The target is a formation energy of -0.356 eV/atom, within 0.050 eV/atom, among 14 crystals that contain tantalum. We evaluate the candidates singly with PBEsol in VASP.

From earlier calculations, the mean nearest-neighbour distance of each candidate is known:

| candidate | structure | mean nearest-neighbour distance (Å) |
|---|---|---|
| TiTaNb2N4 | R-3m | 2.153 |
| TaWMoP3 | R3 | 2.460 |
| TiTa4NbC6 | P3m1 | 2.206 |
| TaNb3AsP3 | Cm | 2.527 |
| TaW2Mo | C2/m | 2.738 |
| Ta3Mo3C2N | P3 | 2.104 |
| TaW | Cmmm | 2.763 |
| TaNi3 | Pmmn | 2.498 |
| Ti3TaSi4 | Pm | 2.471 |
| Ta3Te2Se | P-6m2 | 2.743 |
| SrTaPbBiO6 | Amm2 | 2.075 |
| Ca2TaGaN4 | P4mm | 2.024 |
| TaNb2V3N6 | P31m | 1.894 |
| Ta3W3B2P2 | Amm2 | 2.322 |

Earlier work on crystals that contain tantalum shows the formation energy mostly rising together with the mean nearest-neighbour distance, so candidates with a larger mean nearest-neighbour distance are expected to have a higher formation energy. We begin with SrTaPbBiO6, which gives -2.096 eV/atom. The value falls short, so we move to TaW, with a larger mean nearest-neighbour distance of 2.763 Å. It returns -0.064 eV/atom. A linear estimate from the last two results suggests a mean nearest-neighbour distance of about 2.664 Å. Among those left, TaW2Mo is closest with 2.738 Å. Its result is -0.086 eV/atom. The result exceeds the target. We therefore pick TaNi3, whose mean nearest-neighbour distance is smaller at 2.498 Å, and obtain -0.379 eV/atom. With this result the search finds its crystal and stops after four runs.